# Which of the crystals of space group P2 has the wanted effective electron mass

Which of 13 crystals of space group P2 has an effective electron mass of 1.0 mₑ, within 0.1 mₑ? The effective electron mass is calculated for one candidate at a time with PBEsol in GPAW 26.7.0. For each candidate, the band gap is already known from previous calculations. The table below shows these values.

| candidate | band gap (eV) |
|---|---|
| NbIn2SbO8 | 2.5 |
| HfSiGePbO8 | 1.6 |
| HfSiGeSnO8 | 2.5 |
| HfSn3O8 | 2.3 |
| TiSiCO6 | 3.6 |
| ZrHfTiSiO8 | 2.7 |
| Zn6AsP2Br3 | 0.4 |
| Na6BiSbO8 | 1.4 |
| SiGeCO6 | 4.2 |
| AlGaHgS4 | 1.9 |
| ZrSiGePbO8 | 1.6 |
| HfTi2SnO8 | 3.1 |
| MgZnMo2O8 | 2.4 |

For crystals of space group P2, previous results link the two properties. A larger band gap usually comes with a larger effective electron mass. This guides the choice.

A first calculation for NbIn2SbO8 gives an effective electron mass of 0.4 mₑ. This is too low, so a crystal with a larger band gap comes next. It is TiSiCO6, with a band gap of 3.6 eV, and it gives 2.4 mₑ. A linear estimate gives a band gap of about 2.8 eV for the target. Of the candidates left, ZrHfTiSiO8 lies closest, at 2.7 eV. It gives 1.0 mₑ. This lies within the tolerance. This crystal is the one that was sought.